# Search over pressure for a target lattice parameter b in Sr2ZrSnO6 (Pmm2)

Search log for Sr2ZrSnO6 (Pmm2): which pressure gives a lattice parameter b of 8.041 Å, with a tolerance of 0.008 Å? Each point is a PBEsol calculation in VASP. Runs can be done at 0, 4, 8 and 12 GPa only.

Starting point 0 GPa yields 8.155 Å. Current result is too high, and pressure usually shortens the lattice parameters. That points to 8 GPa, which comes out at 8.037 Å. Close enough to 8.041 Å. Done after two runs. By interpolation, the setting for exactly 8.041 Å is about 7.73 GPa.